We have 11 crystals of three elements. We want one with a minimum direct gap of 2.26 eV, give or take 0.08 eV. Each candidate is calculated in turn, using G0W0@PBE in VASP. A note on structures. These were relaxed with r2SCAN+rVV10 before the calculations here.

The table below lists the mean atomic mass of each candidate. These values are already known.

```json
[
  {"candidate": "GaBN2", "structure": "P-6m2", "mean atomic mass (u)": 27.14},
  {"candidate": "Ge2SeS", "structure": "Pmn2_1", "mean atomic mass (u)": 64.07},
  {"candidate": "W2TeS3", "structure": "P3m1", "mean atomic mass (u)": 98.58},
  {"candidate": "GeSiC2", "structure": "P-6m2", "mean atomic mass (u)": 31.18},
  {"candidate": "Pb2SeS", "structure": "P4/nmm", "mean atomic mass (u)": 131.36},
  {"candidate": "GaBN2", "structure": "P3m1", "mean atomic mass (u)": 27.14},
  {"candidate": "Mo4Te7Se", "structure": "Pm", "mean atomic mass (u)": 113.00},
  {"candidate": "Ge4Se3S", "structure": "Pm", "mean atomic mass (u)": 69.94},
  {"candidate": "Ge3PbSe4", "structure": "Pm", "mean atomic mass (u)": 92.62},
  {"candidate": "GaBN2", "structure": "Aem2", "mean atomic mass (u)": 27.14},
  {"candidate": "WTeSe", "structure": "P6_3mc", "mean atomic mass (u)": 130.14}
]
```

Here a rule from crystals of three elements helps. As the mean atomic mass goes up, the minimum direct gap mostly goes down in these crystals. We choose accordingly.

First up: Mo4Te7Se. We get a minimum direct gap of 1.11 eV. Since the value is too low, a crystal with a lower mean atomic mass is chosen next. This is Ge4Se3S, with 69.94 u, and it gives 1.29 eV. With the result below the target, the search moved to GeSiC2, whose mean atomic mass is lower at 31.18 u, and obtained 2.22 eV. We have found the crystal we were looking for. The search is over.